We seek the biaxial strain in the (110) plane at which Si2Sn (I4/mmm) has a density of 5.27 g/cm³, within 0.01 g/cm³. The answer comes from PBEsol calculations in VASP. Only the settings -2.25, -1.5, -0.75 and 0 % are available for runs.

First, a run at 0 %. It gives 5.13 g/cm³.

A value that is too low calls for a change of setting. Since stretching a crystal usually lowers its density, the change went toward −0.75 %. This gave 5.20 g/cm³.

Drawing a straight line through the last two results gives about −1.50 %. The run at −1.5 %, the nearest setting, yields 5.27 g/cm³.

The result lies within the tolerance. No further runs are needed.